The task is to find a crystal with a volume per atom of 21.1 Å³, within 0.6 Å³, among 9 crystals of three elements. Calculations run one by one with MACE-MPA-0+D3(BJ) in MACE. Known mean atomic mass of each candidate:

\begin{tabular}{lrr}
\hline
candidate & structure & mean atomic mass (u) \\
\hline
AlIn2As3 & P3m1 & 80.2 \\
SrSnO3 & I4/mcm & 50.9 \\
Mg3Zn2O5 & R-3m & 28.4 \\
Sb8SeS11 & Pm & 70.3 \\
Cu2GeSe3 & Cc & 72.8 \\
Al5InAs6 & Cm & 58.3 \\
Ga2AsP & R3m & 61.3 \\
MgZnCl4 & P2/m & 38.6 \\
MgSiO3 & Pnma & 20.1 \\
\hline
\end{tabular}

For crystals of three elements, earlier results link mean atomic mass and volume per atom. A higher mean atomic mass mostly means a larger volume per atom. The next candidate is chosen on that basis. First: Sb8SeS11. Result: 24.3 Å³. The value is too high, so the search moves to a lower mean atomic mass. Ga2AsP has 61.3 u, and its result is 21.5 Å³. This is the crystal that was looked for. The search ends here.